The aim here is to find the strain along [100] under uniaxial stress that gives TaNbN2 (Pm) a transverse strain of 0.55 %, within 0.05 %. I ran the calculations with r2SCAN in VASP. Runs can be done at -2, -1, +1 and +2 % and at no other setting.

I started at +1 %, which gave -0.25 %. The current value is too low. A crystal that is stretched in one direction usually shrinks across it, so I chose -1 % as the next setting. It gave 0.26 %.

Drawing a straight line through the last two results, I expected the target near -2.1 %. The closest setting I could use was -2 %, which gave 0.52 %. Since this lies within the tolerance, no further runs were needed. The search took three runs in total.